The strain along [001] under uniaxial stress at which ScAlInN3 (Imm2) has the wanted mean nearest-neighbour distance

Which strain along [001] under uniaxial stress puts the mean nearest-neighbour distance of ScAlInN3 (Imm2) at 2.1288 Å, within 0.0005 Å? Calculations with PBEsol in GPAW 26.7.0 settle it. Runs are only available at 0, +0.8, +1.6 and +2.4 %.

The first run, at 0 %, gives 2.1257 Å.

Since stretching a crystal usually moves its atoms apart and the value so far is too low, +0.8 % is the next setting to try. It gives 2.1288 Å.

That is within the tolerance, so the search stops here.